The task is to find the pressure that brings the change in volume per atom of CoCuAu (P3m1) to -5.496 %, within 0.200 %. Calculations with PBE in VASP answer it. At present the workflow accepts just the settings 2.5, 5, 7.5 and 10 GPa.

The first run, at 7.5 GPa, gives -4.386 %. Since the value is too high and one point gives no direction, we make a second run at 10 GPa. It yields -5.614 %. This lies within the tolerance, and the search closes after two runs.